# Tuning the density of Si3GeC4 (P3m1) by biaxial strain in the (0001) plane

This section determines the biaxial strain in the (0001) plane at which the density of Si3GeC4 (P3m1) reaches 4.01 g/cm³, within 0.01 g/cm³. The answer is obtained from PBEsol calculations in Quantum ESPRESSO 7.5. The available runs are restricted to the settings -1.5, -1, -0.5 and 0 %.

The initial run is made at 0 % and gives 3.97 g/cm³. It is known that stretching a crystal usually lowers its density. With the present value too low, the appropriate next setting is -0.5 %, and it gives 4.01 g/cm³. This lies within the tolerance, and the search is complete after two runs.